At which share of C replaced by F would the lattice parameter a of HfC (rock salt) come to 4.6451 Å, within 0.0010 Å? This was determined by HSE12s calculations in the unnamed code. Only the settings 0, 3.7, 6.25 and 12.5 % were available for the runs.

The first run, at 6.25 %, gave 4.6486 Å. The value was above the target. Since one run gave no direction, a second run followed at 12.5 %, giving 4.6497 Å. The previous step moved away from the target, so the search turned to 0 %, on the other side. This gave 4.6417 Å. Since the target fell between the values at 0 % and 6.25 %, 3.7 % was chosen next. It gave 4.6471 Å. No available setting met the tolerance. Settings 0 % and 3.7 % were neighbours whose results bracketed the target of 4.6451 Å, yet both fell outside the tolerance. The closest result, 4.6471 Å, came from 3.7 %. Linear interpolation between them placed the target at about 2.3 %.